We look for the number of layers at which the ionisation energy of CdH2O2 (P-3m1) reaches 4.49 eV, within 0.01 eV, using r2SCAN in VASP. Before these calculations, the crystal structures were relaxed with r2SCAN+rVV10. Runs can only be done at 1, 2, 3 and 4 layers.

We start at 2 layers and obtain 4.54 eV. Too high so far. To find the right direction, a second run at 4 layers is made, giving 4.46 eV. Next comes 3 layers, between 2 layers and 4 layers, where the target lies. It gives 4.49 eV. This lies within the tolerance of the target, so the search ends after three runs.

For reference, all runs appear in the following table in order of execution.

```
layers,ionisation energy (eV)
2,4.54
4,4.46
3,4.49
```